The question is which of 11 crystals of space group Fm-3m reaches a mean nearest-neighbour distance of 2.1028 Å, within 0.0300 Å. Each candidate is calculated in turn, with PBEsol in Quantum ESPRESSO 7.5. The mean atomic mass is already known for each candidate:

<table>
<tr><th>candidate</th><th>mean atomic mass (u)</th></tr>
<tr><td>RbK2ScCl6</td><td>42.13</td></tr>
<tr><td>Ca2MgSO6</td><td>23.25</td></tr>
<tr><td>Rb2SnBr6</td><td>85.45</td></tr>
<tr><td>Ca2ZrSnO6</td><td>38.61</td></tr>
<tr><td>AgW3</td><td>164.85</td></tr>
<tr><td>Sr2FeCuO6</td><td>39.06</td></tr>
<tr><td>Ca2TiPbO6</td><td>43.12</td></tr>
<tr><td>MgWPb2O6</td><td>71.85</td></tr>
<tr><td>K2MnAuF6</td><td>44.41</td></tr>
<tr><td>La6In2CN</td><td>108.91</td></tr>
<tr><td>TaAlGe2O6</td><td>44.92</td></tr>
</table>

The choice uses a trend seen before in crystals of space group Fm-3m. Crystals of this kind with a higher mean atomic mass mostly have a larger mean nearest-neighbour distance.

1. The first candidate, TaAlGe2O6, gives 2.0435 Å.
2. Too low. So the next candidate has a higher mean atomic mass. This is MgWPb2O6, at 71.85 u. Result: 2.1092 Å.

It meets the target of 2.1028 Å within the tolerance. The search stops after two runs.